This study searches for the pressure that brings the density of NbN (wurtzite) to 6.89 g/cm³, to within 0.01 g/cm³, using PET-MAD-S 1.6 calculations in UPET. Runs can be performed at 0, 3, 6 and 9 GPa, and at no settings in between.

The search begins at 0 GPa, with a result of 6.79 g/cm³.

At this point the result is too low. It is known that pressure raises the density. This points the search toward 3 GPa, where the value is 6.89 g/cm³. This meets the target of 6.89 g/cm³ within the tolerance, so the search stops after two runs.